For Si13Ge3 (Cm), the biaxial strain in the (001) plane giving a minimum direct gap of 0.734 eV within 0.005 eV is located with PBEsol calculations in VASP 6.6.1. The calculations were based on structures previously relaxed with PBE. Runs are restricted to -1.6, -0.8, 0, +0.8 and +1.6 %, and no other settings can be used.

At 0 %, a value of 0.759 eV is obtained. Since the result is too high and one run does not show the direction, -1.6 % is tried next. The result is 0.836 eV. A linear estimate from the last two runs puts the target near +0.52 %. At +0.8 %, the closest setting available, 0.747 eV is obtained. Continuing in the same direction, a run at +1.6 % gives 0.733 eV. The target of 0.734 eV is thus met within the tolerance, and the search is concluded after four runs. Interpolation between the runs places exactly 0.734 eV at about +1.543 %.